## Search over shear strain between [100] and [010] for a target mean nearest-neighbour distance in WMo3N4 (C2/m)

This search looks for the shear strain between [100] and [010] at which WMo3N4 (C2/m) has a mean nearest-neighbour distance of 2.1392 Å, within 0.0030 Å. Each run uses PET-OMAD-S in UPET. Runs are available only at 0, +2.25, +4.5 and +6.75 %.

The first run, at 0 %, gives 2.1558 Å. The starting setting was the most extreme one available. Its value exceeded the target. Settings on the far side do not exist, so the search moved the other way. With +2.25 %, the value is 2.1411 Å. The target of 2.1392 Å is reached within the tolerance. The search ends here after two runs.